### Which strain along [1-100] under uniaxial stress puts the volume per atom of WSeS (P-3m1) where we want it

To find the strain along [1-100] under uniaxial stress that brings the volume per atom of WSeS (P-3m1) to 18.09 Å³ (within 0.03 Å³), I ran a series of GFN1-xTB calculations with tblite. The settings available are -2.4, -1.2, 0, +1.2 and +2.4 %. No other values can be run.

A first calculation at +2.4 % comes out at 18.25 Å³. The value so far is too high. Since stretching a crystal usually gives it more volume, the next setting to try is 0 %, and that gives 17.94 Å³. From the last two results, a straight line hits the target at roughly +1.2 %. The nearest setting, +1.2 %, gives 18.10 Å³. That meets the target within the tolerance, and the search ends here.